I searched for the share of N replaced by C at which the calculated lattice parameter b of HfTi2Nb3N6 (C2/m) equals 3.1279 Å within 0.0030 Å. All runs used PBEsol in the unnamed code. I could run the calculations only at the following settings: 0, 16.7, 50, 83.3 and 100 %.

The first run, at 50 %, gave 3.1073 Å. Too low a value and no indication of direction led to a second run, at 16.7 %, which yielded 3.0848 Å. The last two runs, joined by a straight line, point to about 80 %. I therefore calculated at 83.3 % and obtained 3.1276 Å. Since this value lies within the tolerance, no further runs were needed, and the search took three runs in total.

The complete sequence of runs is given below.

| share replaced (%) | b (Å) |
|---|---|
| 50 | 3.1073 |
| 16.7 | 3.0848 |
| 83.3 | 3.1276 |